# Matching a target density of states near the Fermi level within crystals that contain titanium

This search goes through 16 crystals that contain titanium to find one with a density of states near the Fermi level of 0.499 states/eV per atom, within 0.020 states/eV per atom. The density of states near the Fermi level is calculated for one candidate at a time, using PBEsol in Quantum ESPRESSO. The table below lists the volume per atom for each candidate, as found in earlier calculations.

| candidate | structure | volume per atom (Å³) |
|---|---|---|
| Ti2Ta4N3 | C2/m | 12.67 |
| TiMo3 | P4/mmm | 15.19 |
| Sr2Ti2P2OF2 | I4/mmm | 16.54 |
| TiPtSi2 | Pmn2_1 | 14.14 |
| Ti5Si3Ge2 | P2/m | 14.55 |
| Zr2HfTi2N5 | R3m | 10.73 |
| HfTiNbN3 | Imm2 | 10.45 |
| TiAlPt2 | P4mm | 15.40 |
| Ti4TaC5 | R-3m | 10.12 |
| TiNiSb | half-Heusler | 16.88 |
| Ti2BrNF2 | Pmmm | 14.06 |
| ZrTiN2 | P4/mmm | 10.69 |
| TiS | WC type | 14.30 |
| TiB | rock salt | 11.31 |
| ZrTiN | Pmn2_1 | 13.89 |
| HfTi2VSi4 | Pmm2 | 14.83 |

To choose among the candidates, we lean on earlier results for crystals that contain titanium. In those, a larger volume per atom mostly came with a higher density of states near the Fermi level.

The first candidate, Ti5Si3Ge2, gives 0.556 states/eV per atom.

That is too high. The next candidate, ZrTiN, has a smaller volume per atom (13.89 Å³) and gives 0.512 states/eV per atom.

This crystal meets the target of 0.499 states/eV per atom within the tolerance, and the search ends.